I wanted to find the biaxial strain in the (001) plane at which CoPt7 (Fm-3m) has a strain normal to the plane of -1.7 % (tolerance 0.3 %), so I ran the unnamed code with PBEsol at several settings. Any run I do has to be at one of -2, -1, +1 and +2 %, as no other settings are possible.

At -1 %, the first result was 1.2 %.

The value so far was too high. Since a crystal that is stretched in a plane usually gets thinner across it, I knew which side to go to, and the next run at +2 % gave -2.5 %.

The last two runs, joined by a straight line, point to about +1.4 %. I went with +1 %, the closest I could do, which gave -1.2 %.

I could not find a setting within the tolerance. The target, -1.7 %, lies between what I got for +1 % and for +2 %, which are next to each other in the list. +1 % is closer, with -1.2 %, and linear interpolation suggests the target would be reached near +1.4 %.

Here is the full list of runs, in the order I ran them.

```
strain (%),normal strain (%)
-1,1.2
2,-2.5
1,-1.2
```